The aim is to find the share of Fe replaced by Au at which FeS (sheet) reaches a work function of 4.79 eV, to within 0.02 eV. We use LDA calculations, run in VASP 6.6.1. We can only run the calculation at 0, 5.56, 12.5 and 25 %.

The starting point is 0 %, with a result of 5.05 eV. A first run at the outermost setting gave a value that was too high. The only way to go from there is toward the other end, so we tried 5.56 % next and got 4.96 eV. The linear estimate from the last two runs is about 16.1 %. The nearest setting we can use is 12.5 %, and it gives 4.80 eV. That is within the tolerance, so the search stops here.